Locating the strain along [0001] under uniaxial stress at which FeCoNi (P3m1) reaches a set maximum atomic spin moment

The question for FeCoNi (P3m1) is which strain along [0001] under uniaxial stress gives a maximum atomic spin moment of 2.04 μB within 0.01 μB. Runs with LDA in FLEUR settle it. The crystal structures had been relaxed with PBEsol before these calculations. We can run the calculation at -2, 0, +1 and +2 %, but not at any other setting.

Starting from +2 %, the calculation returns 2.08 μB. Run one was made at the edge of the available settings. Its value was too high, which leaves settings on one side only. Setting +1 % comes next and gives 2.05 μB. This is within the tolerance, so the search stops here.